A target minimum direct gap among crystals that contain germanium

Using VASP 6.6.1 and HSE06, the minimum direct gap of 11 crystals that contain germanium is calculated one candidate at a time until a value of 1.7 eV within 0.2 eV is found. The geometries used here were obtained from an earlier relaxation with PBEsol.

Values of mean atomic mass, already known, are tabulated for the candidates below.

```
candidate      structure  mean atomic mass (u)
Rb3LiGe4            Pnma                    69
SiGe          I2_12_12_1                    50
GeO2               I-42d                    35
Ti2Pt2SiGe         P-4m2                    98
Si2Ge3Sn              Cm                    65
Si2GeSnO8           Immm                    31
Mg2GeO4            P-3m1                    26
ZnCdGe4O10          Amm2                    39
Ge6TeSe3S2            P1                    72
Ge4SnTe4Se           R3m                   100
TiPdGe      half-Heusler                    76
```

Among crystals that contain germanium, a higher mean atomic mass has mostly gone with a smaller minimum direct gap in earlier results. The choice of candidate is guided by this.

The search starts with TiPdGe, which gives 2.1 eV. As the last value lies above the target, Ti2Pt2SiGe, with a higher mean atomic mass of 98 u, follows. It yields 1.7 eV. This crystal is therefore the one sought, and the search ends after two runs.